Question: at which share of In replaced by Ga does the shear modulus of ScInN2 (P3m1) reach 53.4 GPa, within 0.6 GPa? Answered by calculations with r2SCAN+D3(BJ) in the unnamed plane-wave code. Only the following settings are open for runs: 0, 33.3, 66.7 and 100 %.

Initial setting 0 %. Result: 49.7 GPa. The starting setting was the end of the available range, and its value was too low. The search can move in one direction only. Next: 66.7 %, giving 58.3 GPa. A linear estimate gives about 29 %. Run at 33.3 %, nearest possible: 53.1 GPa. That meets the target 53.4 GPa within tolerance. Search stopped after three runs.